Candidates come from a set of 10 films that contain gallium, and WC calculations in SIESTA give the band gap of each in turn until one reaches 0.53 eV, within 0.07 eV.

Earlier calculations provide the following values of the mean nearest-neighbour distance for the candidates.

| candidate | crystal structure | film | mean nearest-neighbour distance (Å) |
|---|---|---|---|
| GaInAsP(11-20) | R3m | 4.0 Å | 2.4105 |
| Nb3GaSi3As2(100) | – | 10 Å, Ga at the surface | 2.5816 |
| GaBi(110) | zinc blende | 11.4 Å | 2.7510 |
| Y3GaO6(0001) | – | 10 Å, Ga at the surface | 2.0711 |
| GaIn2P3(100) | I-4m2 | 8.1 Å | 2.4580 |
| AlGaInN3(100) | – | 10 Å, Ga at the surface | 1.9461 |
| GaCuSe2(110) | I-42d | 7.9 Å | 2.3896 |
| GaInBi2(11-20) | R-3m | 6.4 Å | 2.9117 |
| GaAs(110) | zinc blende | 16.1 Å | 2.4609 |
| GaInPd(010) | – | 7 Å, Ga at the surface | 2.6977 |

Among films that contain gallium, a larger mean nearest-neighbour distance mostly goes with a smaller band gap, according to earlier results. The search uses this to choose among the candidates. A calculation on GaCuSe2(110) opens the search and returns 1.23 eV. To bring the result down toward the target, we choose a larger mean nearest-neighbour distance: Nb3GaSi3As2(100) with 2.5816 Å, giving 0.00 eV. We next calculate GaAs(110), whose mean nearest-neighbour distance of 2.4609 Å lies nearest to the estimate of about 2.4989 Å from a straight line through the last two results. It gives 0.88 eV. The search ends here without a match. The results so far and the search rule place the wanted crystal at mean nearest-neighbour distance between 2.4609 Å and 2.5816 Å, but none of the untried candidates falls in that range. The closest result is that of GaAs(110), at 0.88 eV.